Among 12 crystals that contain cadmium, one with a minimum direct gap of 1.8 eV is wanted. Results within 0.1 eV count as a match. The minimum direct gap comes from PBEsol calculations in FLEUR, done for one candidate after another. The crystal structures had been relaxed with r2SCAN before these calculations.

The mean atomic mass does not need to be calculated. The table lists it for every candidate.

```
candidate   structure  mean atomic mass (u)
CdCuAgSiS4        I-4                 55.02
Mg2Zn3CdO6       Pmmm                 37.76
CdAgAuSiS4        I-4                 71.70
CaCdO2         P4/nmm                 46.12
CaCd2P2         P-3m1                 65.37
Cd4SeS3          P3m1                 78.10
CdPbTeSe         P3m1                131.55
BaCdSbF        P4/nmm                 97.62
CdF2           rutile                 50.14
Sr2CdSe2F2      P-4m2                 69.08
Mg3Cd2O5         Immm                 37.77
Cd2TeSe         P-4m2                107.85
```

Among crystals that contain cadmium, a higher mean atomic mass mostly goes with a smaller minimum direct gap. This is known from earlier results. It helps us choose the next candidate.

The search begins with CdF2. Its minimum direct gap is 2.8 eV. This is too high. The next choice is BaCdSbF, which has a higher mean atomic mass of 97.62 u. Its result is 0.2 eV. A linear estimate from the last two results gives a mean atomic mass of about 68.40 u. The closest remaining candidate is Sr2CdSe2F2, at 69.08 u. Its result is 1.8 eV. The target of 1.8 eV is met within the tolerance. The search over crystals took three runs.